This search covers 10 crystals that contain indium. The goal is a formation energy of 0.226 eV/atom within 0.040 eV/atom, and we calculate candidates one at a time using PBEsol in the unnamed code. The mean atomic mass of each candidate is known beforehand and is shown below.

\begin{tabular}{lrr}
\hline
candidate & structure & mean atomic mass (u) \\
\hline
GaIn3N4 & Pm & 58.8 \\
AlIn2Sb2N & P3m1 & 85.7 \\
InGaZnO4 & Imma & 44.8 \\
InCu4Sn2Sb & I4/mmm & 91.0 \\
AlGa4InAs6 & R3 & 72.5 \\
Sc4InBAs6 & P3m1 & 62.9 \\
TaNb2In & P2/m & 120.4 \\
Zr2InC & P6\_3/mmc & 77.3 \\
AlGa2In3As6 & P31m & 80.0 \\
Al3In & P-6m2 & 48.9 \\
\hline
\end{tabular}

In earlier results for crystals that contain indium, the ones whose mean atomic mass is higher mostly have a formation energy that is higher, so the mean atomic mass is a useful guide here.

Our first calculation is for AlGa4InAs6 and gives -0.297 eV/atom. That is too low, so a crystal with a higher mean atomic mass is next: InCu4Sn2Sb, whose mean atomic mass is 91.0 u. It gives 0.198 eV/atom. That matches the target of 0.226 eV/atom, and the search ends after two runs.